Question: which of 12 crystals that contain tantalum has a maximum zone-centre phonon frequency without LO shift of 762 cm⁻¹, within 20 cm⁻¹? The maximum zone-centre phonon frequency without LO shift is calculated with MACE-MPA-0 in MACE 0.3.16, one candidate at a time.

Each candidate's mean atomic mass, known in advance, is given below.

```
candidate,mean atomic mass (u)
TaZn2Ru (Heusler),103.2
TaNbO4 (P-42_1m),56.3
Ba2HfTaO6 (P4/mmm),73.0
Ca2ScTaO6 (Pmm2),40.2
TaNbAl2O8 (Cm),38.0
KNaTaNbO6 (R3),43.2
Sr2LaTaAs4 (C2/m),99.3
TiTaSiC (P4/mmm),67.2
Zr2TiTaO8 (C2/m),44.9
LiTa2Au (Pmmm),141.5
Ta2NbRu3 (P4/mmm),126.3
TaCrS2O2 (Cmmm),54.8
```

Since earlier results for crystals that contain tantalum mostly pair a higher mean atomic mass with a lower maximum zone-centre phonon frequency without LO shift, the search is guided by the mean atomic mass.

First candidate: Sr2LaTaAs4, with 176 cm⁻¹. To raise the result, the next crystal has a lower mean atomic mass: TaNbAl2O8, 38.0 u, giving 888 cm⁻¹. The last two results give a linear estimate of about 48.8 u for the mean atomic mass. Among the rest, Zr2TiTaO8 (44.9 u) is nearest. It gives 720 cm⁻¹. Linear estimate from the last two results: mean atomic mass about 43.2 u. The nearest remaining candidate, KNaTaNbO6 at 43.2 u, gives 768 cm⁻¹. With this result the target 762 cm⁻¹ is met, and this crystal is the answer.